The question is which of 11 crystals of three elements has a minimum direct gap of 0.6 eV, within 0.1 eV. The minimum direct gap was calculated for one candidate at a time, with rSCAN in GPAW 26.7.0. The mean atomic mass of each candidate is already known and is listed below.

```
candidate  structure  mean atomic mass (u)
Al4As3P        P-43m                  45.5
GaBP2          P-4m2                  35.6
Al2AsP         P-4m2                  40.0
HfSnO4          Cmmm                  60.2
Ga2AsP           R3m                  61.3
GaAlN2         P-6m2                  31.2
Cd3Te2Se        P3m1                 111.9
KNbSe3           R3m                  73.8
KYS2            R-3m                  48.0
ScAlN2         P-6m2                  25.0
LaAlH6          R-3m                  21.5
```

For crystals of three elements, previous results indicate that the mean atomic mass and the minimum direct gap tend to move in opposite directions: where the mean atomic mass is higher, the minimum direct gap is mostly smaller. This informs the order of candidates.

The calculation for GaAlN2, the first candidate, gives 2.3 eV.

Since the result is above the target, I chose a crystal with a higher mean atomic mass, namely KNbSe3 (73.8 u), which gave 0.8 eV.

The value is too high. Moving to a higher mean atomic mass, the next candidate was Cd3Te2Se, with 111.9 u, and it gave 0.7 eV.

This crystal is accordingly the one that was being looked for, and no further candidates need to be examined.